## Finding the biaxial strain in the (0001) plane that gives WMoTe3Se (P3m1) a chosen strain normal to the plane

We want the biaxial strain in the (0001) plane at which WMoTe3Se (P3m1) has a strain normal to the plane of 0.465 %, within 0.050 %. To find it, runs are made with rev-vdW-DF2 in VASP. Runs are possible at -1, -0.5, +0.5 and +1 % and at no other settings.

The search starts at +1 %. The result there is -0.490 %. The value so far is too low. Since a crystal that is stretched in a plane usually gets thinner across it, the next setting to try is +0.5 %, which gives -0.248 %. Drawing a straight line through the last two results, we expect the target at about -0.97 %. The nearest setting we can use is -1 %. It gives 0.476 %. The result falls within the tolerance, so no further runs are needed. In all, three runs were made.

The table below lists every run described above, in the order in which it was carried out.

```
strain (%)  normal strain (%)
1                      -0.490
0.5                    -0.248
-1                      0.476
```